We want the strain along [100] under uniaxial stress that brings the transverse strain of Mg2ZnCdSe4 (Pm) to 0.277 %, allowing 0.060 % either way. Calculations with revPBE in SIESTA settle this. The settings we can compute are limited to -2, -1, +1 and +2 %.

Our first run is at +1 % and gives -0.284 %.
The value so far is too low. Since a crystal that is stretched in one direction usually shrinks across it, the next setting to try is -2 %, which gave 0.597 %.
Drawing a straight line through the last two results puts the target at about -0.9 %. We run at -1 %, the closest setting available, and get 0.293 %.
That is within the tolerance, so the search stops here.